The question is which of 12 films that contain sulfur has an electron affinity of 3.3 eV, within 0.1 eV. The electron affinity is calculated for one candidate at a time, with PBE in GPAW 26.7.0. The table below gives the band gap for each candidate. These values come from earlier calculations.

| candidate | crystal structure | film | band gap (eV) |
|---|---|---|---|
| GeSnTeS(11-20) | R3m | 8.3 Å | 0.88 |
| In2SeS2(100) | C2 | 19.8 Å | 0.43 |
| Ge3SO5(001) | – | 11 Å, S at the surface | 1.57 |
| CdHgS2(110) | Pmn2_1 | 14.6 Å | 0.83 |
| GeSnS2(010) | Cm | 7.9 Å | 1.05 |
| Cs2Rb2Se3S3(010) | Cm | 8.0 Å | 1.25 |
| ZnS(110) | zinc blende | 5.8 Å | 2.42 |
| Mg3Se2S(11-20) | P3m1 | 8.3 Å | 2.85 |
| BaPbSeS(11-20) | R3m | 9.0 Å | 1.94 |
| Na4SnS4(001) | P-42_1c | 3.5 Å | 2.12 |
| Na2SO4(001) | Fddd | 9.4 Å | 4.68 |
| HfSnS4(110) | I4_1/a | 8.8 Å | 0.99 |

We use a rule from earlier results for films that contain sulfur. In these crystals, the electron affinity mostly falls as the band gap rises. So a larger band gap points to a smaller electron affinity.

The first candidate is GeSnS2(010). Its electron affinity comes out at 3.7 eV. The value lies above the target. So the next candidate should have a larger band gap. We take Ge3SO5(001), whose band gap is 1.57 eV. The result is 5.4 eV. Against the rule of thumb, Ge3SO5(001) moved the value away from the target. The band gap is therefore not the only thing that matters. The search proceeds. Since the result is too high, the next candidate has a larger band gap. It is Na2SO4(001), whose band gap is 4.68 eV. The calculation gives 2.3 eV. This result is too low. A crystal with a smaller band gap is tried next. That is ZnS(110), with a band gap of 2.42 eV. It gives 3.6 eV. A straight line through the last two results puts the target at a band gap of about 2.94 eV. Among the remaining candidates, Mg3Se2S(11-20) comes nearest, at 2.85 eV. It gives 3.4 eV. This is within the tolerance of the target. This crystal is the one we were looking for.